Target for YSc2In2N5 (Cm): volume per atom of 12.550 Å³, tolerance 0.020 Å³. The setting varied is biaxial strain in the (001) plane. Calculations use PBEsol in VASP. The available settings are -1, 0, +1 and +2 %, and no others can be run.

The first calculation, at 0 %, returns 12.386 Å³.

Current result: too low. Because stretching a crystal usually gives it more volume, +1 % is the setting to try next. The run gives 12.541 Å³.

That meets the target of 12.550 Å³ within tolerance. Search closed after two runs.